The question is which of 12 crystals of three elements has an effective hole mass of 1.48 mₑ, within 0.05 mₑ. The effective hole mass is calculated for one candidate at a time with RPBE in VASP. Here are the values of band gap for the candidates, all from earlier calculations:

```
candidate	structure	band gap (eV)
KYS2	R-3m	2.53
ZrSiC2	P3m1	0.69
Al4AsP3	P-43m	1.42
AlBP2	P3m1	0.59
B2PN	P-4m2	0.52
Al5InAs6	P31m	1.31
HfSiC2	P3m1	0.77
SrHfO3	P4/mbm	3.73
TaNbN2	Pc	0.48
Sc5GaN6	P2/m	0.42
LiNbO3	R3c	3.38
ScTaO4	P-4m2	2.63
```

In earlier results for crystals of three elements, those with a larger band gap have mostly had a larger effective hole mass as well, and this guides the choice here.

First up is LiNbO3, with a result of 2.23 mₑ. That is too high, so the next candidate should have a band gap that is smaller: Al4AsP3, with 1.42 eV. It gives 0.32 mₑ. Following a linear estimate based on the last two results, a band gap near 2.61 eV should hit the target. Among the candidates left, ScTaO4 (2.63 eV) is nearest and gives 1.45 mₑ. Since this meets the target value 1.48 mₑ, the search is finished.